# Picking one of the crystals of space group P4mm by its density

Using PBE in VASP 6.6.1, we calculate the density of 14 crystals of space group P4mm, one at a time, until we find one at 1.2 g/cm³ within 0.3 g/cm³. The mean atomic mass of the candidates is already available and is listed here.

```
candidate	mean atomic mass (u)
Na2H	16
LuGe3O	82
BeAlS3	26
CuAuS3	71
PrRh3H	90
InP	73
K2Be2Pt	58
VAl3F	30
ScB2Sb3	72
Al2As	43
In3Cu	102
CaTiOs2Br2	105
ZnCu	64
GaAs3	74
```

Among crystals of space group P4mm, a higher mean atomic mass usually goes with a higher density, according to earlier results. This helps us decide which candidate to try next. We begin with GaAs3, which gives 6.0 g/cm³. The value lies above the target, so we turn to BeAlS3, whose mean atomic mass of 26 u is lower. It comes out at 1.8 g/cm³. A linear estimate from the last two results suggests a mean atomic mass of roughly 19 u. Na2H, with 16 u, is the nearest candidate left, and its result is 1.1 g/cm³. With that, this crystal meets the target of 1.2 g/cm³, and no further candidates need checking.